**Which of the films with (10-10) faces has the maximum atomic spin moment I want?**

The task: find among 14 films with (10-10) faces one whose maximum atomic spin moment is 2.05 μB, within 0.08 μB. I worked through the candidates one at a time with PBE in GPAW. I started from earlier calculations, which provide the density of states near the Fermi level of every candidate, as listed below.

```
candidate            crystal structure                    film  DOS within 0.2 eV of the Fermi level (states/eV per atom)
MnCdTe2(10-10)                   P-3m1                   3.7 Å                                                      0.373
CoPt(10-10)                       R-3m                   6.2 Å                                                      1.286
ZnCo(10-10)                     P6/mmm                  11.3 Å                                                      0.810
CoAg(10-10)                       R-3m                   3.9 Å                                                      1.587
CrGeTe2(10-10)                   P-3m1                  10.8 Å                                                      0.349
MnSb(10-10)                  NiAs type                   3.5 Å                                                      0.448
Fe2Ni(10-10)                     P-3m1                  10.5 Å                                                      1.066
FeTe(10-10)                  NiAs type                  14.3 Å                                                      1.071
Ti2CrN3(10-10)                   P-3m1                  10.4 Å                                                      0.435
Ti3SeS2(10-10)                       –  8 Å, Se at the surface                                                      0.915
CoRh(10-10)                  NiAs type                   6.9 Å                                                      1.397
Nb3Mn3Sn2As4(10-10)                  –  9 Å, Sn at the surface                                                      0.838
Nb3Mn3As4P2(10-10)                   –   9 Å, P at the surface                                                      0.733
Fe3Si2Ge(10-10)                      –  7 Å, Ge at the surface                                                      0.866
```

Among films with (10-10) faces, earlier results suggest that a higher density of states near the Fermi level mostly goes with a smaller maximum atomic spin moment. That gave me a way to choose. First up is CoRh(10-10), with a maximum atomic spin moment of 1.94 μB. The result is below the target, so I picked CoPt(10-10), whose density of states near the Fermi level is lower at 1.286 states/eV per atom. It gives 2.01 μB. That value is what I was looking for, so the search ends with this crystal.